For TiTaSnS6 (P3m1), we search for the biaxial strain in the (0001) plane that gives a volume per atom of 21.067 Å³, within 0.040 Å³, using r2SCAN+D3(BJ) as implemented in VASP. We compute this quantity only at -1, 0, +1 and +2 %.

The first run, at 0 %, gives 20.448 Å³.

So far the value is too low. The known trend that stretching a crystal usually gives it more volume points toward +2 %, and the run there produces 21.047 Å³. This run satisfies the tolerance and completes the search.